Screening films that contain oxygen for a target electron affinity

We look for a crystal among 10 films that contain oxygen whose electron affinity is 1.39 eV, to within 0.10 eV. Each candidate is calculated in turn, using r2SCAN+D3(BJ) in the unnamed plane-wave code. Earlier calculations provide one band gap per candidate. The table lists these values.

| candidate | crystal structure | film | band gap (eV) |
|---|---|---|---|
| KLaHf2O6(100) | I-42m | 11.4 Å | 4.296 |
| BeO(101) | P4_2/mnm | 7.0 Å | 6.164 |
| Sr2HfSnO6(100) | I4/m | 11.3 Å | 3.333 |
| ZrO2(101) | P4_2/nmc | 14.7 Å | 4.173 |
| ZrSO(100) | P4/nmm | 14.4 Å | 1.630 |
| CaRu2O6(11-20) | P-31m | 10.4 Å | 0.277 |
| ZnAlInO4(11-20) | R3m | 4.9 Å | 1.775 |
| Y2ScAlO6(11-20) | P-6m2 | 5.3 Å | 3.460 |
| LaScO3(100) | Pnma | 8.6 Å | 4.059 |
| HfO2(110) | P2_1/c | 3.6 Å | 4.531 |

For films that contain oxygen, earlier results link the band gap and the electron affinity. Where the band gap is larger, the electron affinity is mostly smaller. This guides the selection. The search begins with ZrSO(100), which gives an electron affinity of 4.49 eV. The result exceeds the target. So we choose BeO(101), whose band gap is larger at 6.164 eV. Its result is 1.33 eV. This is the crystal that was looked for. No further candidates need to be checked.